We sought, among 10 crystals that contain boron, a crystal with a formation energy of 0.2070 eV/atom to within 0.0500 eV/atom. Candidates were calculated one after another with r2SCAN using VASP 6.6.1. The following table gives the known mean atomic mass of each candidate.

```
candidate,structure,mean atomic mass (u)
In2BN3,P6_3mc,47
GaB5Sb3As3,Cm,59
InBSbP,P3m1,70
GaB3P4,Cm,28
Ag4B3C,P-6m2,59
GaB2N3,P3m1,22
ZrBN2Cl,I-4m2,33
Al2InB3Sb3As3,Cm,66
ScZr3B2C4,Amm2,39
Na3BS3,C2/c,25
```

The choice of candidates was guided by earlier results for crystals that contain boron, in which a higher mean atomic mass mostly goes with a higher formation energy. We began with In2BN3, for which the formation energy is 0.0950 eV/atom. Since the result is too low, GaB5Sb3As3, whose mean atomic mass is higher at 59 u, was calculated next, giving 0.2191 eV/atom. This agrees with the target of 0.2070 eV/atom within the tolerance, so this crystal is the one sought, identified after two runs.